### Selecting a crystal from crystals of space group P6_3/mmc by its maximum zone-centre phonon frequency without LO shift

This section asks which of 9 crystals of space group P6_3/mmc reaches a maximum zone-centre phonon frequency without LO shift of 194 cm⁻¹, to within 10 cm⁻¹. Candidates are calculated one by one with LDA in SIESTA 5.4.2. Earlier calculations give the mean nearest-neighbour distance of every candidate. These values are collected in the table below.

```
candidate,mean nearest-neighbour distance (Å)
MoSe2,2.5278
BAs,1.9466
TaTe2,2.7757
MoS2,2.3898
NaAuS,2.6476
Na3Bi,3.1072
CaInAs,3.0241
SrIn2As2,2.7743
HfSe2,2.6644
```

For crystals of space group P6_3/mmc, earlier results link mean nearest-neighbour distance and maximum zone-centre phonon frequency without LO shift. Those with a larger mean nearest-neighbour distance mostly have a lower maximum zone-centre phonon frequency without LO shift. This relation guides the choice.

Beginning with CaInAs, the calculated maximum zone-centre phonon frequency without LO shift is 229 cm⁻¹.

Since the result lies above the target, a crystal with a larger mean nearest-neighbour distance is taken next: Na3Bi, at 3.1072 Å, which gives 193 cm⁻¹.

With this result, the target of 194 cm⁻¹ is met within the tolerance. The crystal sought has thus been found.